A search among crystals that contain aluminium for a chosen minimum direct gap

Among 12 crystals that contain aluminium, I wanted to find one with a minimum direct gap of 2.706 eV, allowing 0.200 eV. Rather than calculating all of them, I computed the minimum direct gap with LDA in Elk 10.4.9 for one candidate after another. The crystal structures used here had previously been relaxed with PBEsol. To guide the search, I use the mean atomic mass, which is known for all candidates and given below.

| candidate | mean atomic mass (u) |
|---|---|
| Al3Sb2As (I-4m2) | 67 |
| AlInAs2 (R3m) | 73 |
| Al2SbAs (P3m1) | 63 |
| GaAlP2 (P3m1) | 40 |
| Al2InN3 (Immm) | 35 |
| Al2O3 (R3m) | 20 |
| AlGa2Sb3 (I-4m2) | 89 |
| Al3As2P (P3m1) | 44 |
| ScAlInN3 (I4mm) | 38 |
| AlGaSbP (Pmm2) | 62 |
| LuAlO3 (R3c) | 50 |
| ZrAl2PbO6 (P4/mmm) | 45 |

For crystals that contain aluminium, previous results indicate that the minimum direct gap is mostly smaller when the mean atomic mass is higher. This tells me which candidate to take next.

The first candidate is AlInAs2, with a minimum direct gap of 0.385 eV.

The result is below the target. Moving to a lower mean atomic mass, I took ZrAl2PbO6, at 45 u, which gives 2.649 eV.

That matches the target of 2.706 eV, and the search among the crystals is complete.